The task is to find which of 11 crystals of two elements has a volume per atom of 23.2 Å³, within 0.6 Å³. The volume per atom is computed with BLYP+D4 in the unnamed plane-wave code, one candidate at a time. The mean atomic mass is already known for every candidate and is listed below.

| candidate | mean atomic mass (u) |
|---|---|
| HfO2 (P2_1/c) | 70.16 |
| Ta2O5 (I4/mmm) | 63.13 |
| CuI (zinc blende) | 95.22 |
| BAs (zinc blende) | 42.87 |
| Cu3Au (Cu3Au type) | 96.90 |
| GaAs (wurtzite) | 72.32 |
| GaP (wurtzite) | 50.35 |
| MnSe (rock salt) | 66.95 |
| LaBi (rock salt) | 173.94 |
| NaBi (P4/mmm) | 115.98 |
| AgBr (rock salt) | 93.89 |

For crystals of two elements, previous results indicate that the volume per atom mostly rises with the mean atomic mass: a higher mean atomic mass tends to mean a larger volume per atom. The choice of candidate follows this trend.

First up is BAs, with a calculated volume per atom of 13.5 Å³. To bring the value up toward the target, we try a higher mean atomic mass. CuI, at 95.22 u, gives 27.2 Å³. A straight line through the last two results suggests a mean atomic mass near 79.94 u. GaAs, at 72.32 u, is the nearest remaining candidate and yields 22.9 Å³. This crystal meets the target of 23.2 Å³ within the tolerance, so it is the one we were looking for, found after three runs.